The biaxial strain in the (001) plane at which the strain normal to the plane of BaO (rock salt) attains -1.387 %, to within 0.200 %, is to be determined. For this purpose, calculations are carried out with LDA using Quantum ESPRESSO. The settings open to calculation are restricted to -2.4, -1.2, +1.2 and +2.4 %.

At +1.2 %, the first run yields -0.765 %. Because the current result is too high and a crystal that is stretched in a plane usually gets thinner across it, the search proceeds to +2.4 %. The value found there is -1.479 %. This is within the tolerance, and the search ends. Interpolation between the runs places the exact value of -1.387 % at about +2.25 %.